# Locating a crystal with a specified surface energy among films with (11-20) faces that contain palladium

This workflow searches 11 films with (11-20) faces that contain palladium for a surface energy of 1.572 J/m², accepting results within 0.030 J/m². Each candidate is calculated in turn with EAM in LAMMPS.

The mean nearest-neighbour distance of each candidate is known from earlier calculations and is listed below.

```
candidate,crystal structure,film,mean nearest-neighbour distance (Å)
AgAu2Pd(11-20),P-6m2,7.2 Å,2.72
PdPt(11-20),R-3m,9.6 Å,2.65
Ag3Pd(11-20),P-6m2,8.5 Å,2.74
AuPd(11-20),WC type,7.0 Å,2.69
CoPd(11-20),R-3m,4.0 Å,2.52
NiPd(11-20),R-3m,8.0 Å,2.55
Ni2Pd(11-20),P-3m1,5.2 Å,2.49
Co2NiPd(11-20),R-3m,3.8 Å,2.46
Ag2Pd7(11-20),P-31m,9.6 Å,2.68
CoNiPd(11-20),P3m1,5.2 Å,2.49
FePd(11-20),R-3m,8.0 Å,2.58
```

In earlier results for films with (11-20) faces that contain palladium, crystals whose mean nearest-neighbour distance is larger mostly have a surface energy that is lower. This trend steers the search.

The search starts with PdPt(11-20). Its surface energy comes out at 2.207 J/m². As the value exceeds the target, a crystal with a larger mean nearest-neighbour distance is chosen next. This is AgAu2Pd(11-20), at 2.72 Å, and the result is 1.271 J/m². A straight line through the last two results puts the target at a mean nearest-neighbour distance of about 2.70 Å. Of the remaining candidates, AuPd(11-20) comes closest (2.69 Å), and it gives 1.425 J/m². Linear estimate for the mean nearest-neighbour distance at the target: about 2.66 Å. Nearest remaining candidate: Ag2Pd7(11-20), at 2.68 Å, giving 1.568 J/m². This is the crystal the search was looking for, so it ends here.